A volume per atom of 21.0 Å³, to within 0.5 Å³, is the aim of a search among 10 crystals of space group Imma that contain zinc. Candidates are calculated one at a time with PET-OMat-S in UPET.

Values of the mean atomic mass are known for all candidates and are summarised below.

| candidate | mean atomic mass (u) |
|---|---|
| YZnSn | 91.0 |
| ZnCoNiO4 | 35.3 |
| ZnSiH6 | 12.4 |
| TiZnNiO4 | 33.7 |
| CaZn2 | 56.9 |
| ZnSnH6 | 23.8 |
| ZnCrAlS4 | 38.9 |
| ZnCoSiO4 | 30.9 |
| BaZn2 | 89.4 |
| ZnSnO2 | 54.0 |

Earlier results for crystals of space group Imma that contain zinc show that a higher mean atomic mass mostly goes with a larger volume per atom. This is used to guide the choice. ZnCrAlS4 is calculated first and yields 18.1 Å³. The value lies below the target. The next candidate, ZnSnO2, has a higher mean atomic mass (54.0 u) and yields 18.8 Å³. This is too low, so a crystal with a higher mean atomic mass is taken next: CaZn2, with 56.9 u. It gives 21.3 Å³. With this result, the search is concluded. This crystal meets the target.